The aim is to find the biaxial strain in the (001) plane that gives LaH2 (fluorite) a maximum zone-centre phonon frequency without LO shift of 953 cm⁻¹, within 1 cm⁻¹. This is worked out with a series of calculations using r2SCAN in the unnamed plane-wave code. Results can be obtained for 0, +1, +2 and +3 % and nothing in between.

The first run, at 0 %, gives 961 cm⁻¹. The opening run sat at one end of the range of settings, and its value was too high. With only one direction left to explore, we move to +2 %, which produces 945 cm⁻¹. A linear estimate from the last two runs points to about +1.0 %. The nearest setting we can use is +1 %, and it gives 953 cm⁻¹. This meets the target of 953 cm⁻¹ within the tolerance, so no further runs are needed. In all, the search took three runs.